Crystals that contain bromine: locating a crystal by its maximum zone-centre phonon frequency without LO shift

Among 15 crystals that contain bromine, I searched for a maximum zone-centre phonon frequency without LO shift of 191.9 cm⁻¹ within 10.0 cm⁻¹, running PBEsol in the unnamed code for one candidate at a time. Known mean nearest-neighbour distances from earlier calculations, per candidate:

| candidate | mean nearest-neighbour distance (Å) |
|---|---|
| RbSr2AsBr2 (P-6m2) | 3.2100 |
| CaBr2 (Pnnm) | 2.8671 |
| Rb4Br3Cl (Im-3m) | 3.4913 |
| Cs2Pb2I3Br3 (Cmmm) | 3.1620 |
| Cs2YCuBr6 (Fm-3m) | 2.8838 |
| Li6BrClO2 (P4/mmm) | 2.0949 |
| K2SiI5Br (I4mm) | 2.8615 |
| Cs2SeBr6 (Fm-3m) | 2.8431 |
| Cd3Br2Cl2F2 (Fmmm) | 2.3660 |
| Na2BrF (R-3m) | 2.5811 |
| PaBr4 (I4_1/amd) | 2.8100 |
| NaBr (rock salt) | 2.9636 |
| CsRbCuBr4 (I-4m2) | 2.7151 |
| Cd3Br4F2 (I4/mmm) | 2.4110 |
| Ti2BrN (P-6m2) | 2.2935 |

The choice is guided by earlier results for crystals that contain bromine, where a larger mean nearest-neighbour distance mostly came with a lower maximum zone-centre phonon frequency without LO shift. I started with Cd3Br4F2. Result: 474.5 cm⁻¹. Above target, so the next candidate has a larger mean nearest-neighbour distance: Cs2Pb2I3Br3 at 3.1620 Å. It gives 131.3 cm⁻¹. A straight line through the last two results puts the target at a mean nearest-neighbour distance of about 3.0294 Å. The closest remaining candidate is NaBr (2.9636 Å), which gives 136.4 cm⁻¹. The result is too low. PaBr4, whose mean nearest-neighbour distance is 2.8100 Å and so smaller, gives 189.7 cm⁻¹. That is close enough to 191.9 cm⁻¹ to be within the tolerance, so this crystal is the one sought.